## Finding the biaxial strain in the (0001) plane that gives In4SbAs2P (R3m) a chosen volume per atom

We searched for the biaxial strain in the (0001) plane that gave In4SbAs2P (R3m) a volume per atom of 31.339 Å³, within 0.060 Å³. The calculations used SevenNet-l3i5 in SevenNet. Runs were possible only at 0, +1, +2 and +3 %.

A first run at 0 % came out at 30.490 Å³.

Stretching a crystal usually gives it more volume. The value so far was too low, so this fixed the side to search. We ran +2 % and obtained 31.317 Å³.

This lay within the tolerance of the target, so we stopped.